Which of 10 crystals of two elements has a Debye temperature of 199.2 K, within 10.0 K? We calculate the Debye temperature for one candidate at a time, using vdW-DF-C09 in SIESTA.

The following table gives the volume per atom of every candidate, taken from earlier calculations.

| candidate | volume per atom (Å³) |
|---|---|
| HfZn2 (cubic Laves) | 15.754 |
| RuO2 (Pa-3) | 9.397 |
| Ge3C (P3m1) | 17.584 |
| RuW (WC type) | 14.651 |
| K2Se (antifluorite) | 36.484 |
| CuO (rock salt) | 9.173 |
| InP (wurtzite) | 26.041 |
| WO3 (Cmcm) | 14.018 |
| AlP (wurtzite) | 20.879 |
| SnSb (rock salt) | 28.998 |

For crystals of two elements, earlier results show that the volume per atom and the Debye temperature mostly move in opposite ways. So a larger volume per atom points to a lower Debye temperature. I chose candidates with this in mind. The first candidate is RuW. Its Debye temperature comes out as 388.3 K. The result is above the target. The next candidate should have a larger volume per atom. We choose InP, at 26.041 Å³. It gives 283.0 K. From the last two results, a straight line suggests a volume per atom near 35.105 Å³. We take K2Se, whose volume per atom is 36.484 Å³. The result is 186.3 K. That value is too low. We move to a smaller volume per atom and take SnSb, whose volume per atom is 28.998 Å³. The result is 215.2 K. After four runs, the search did not find the wanted crystal. Its volume per atom should lie between 28.998 Å³ and 36.484 Å³, given the search rule and the results so far. We have no untried candidate with a volume per atom in that range. Of the crystals we tried, K2Se came closest, with 186.3 K.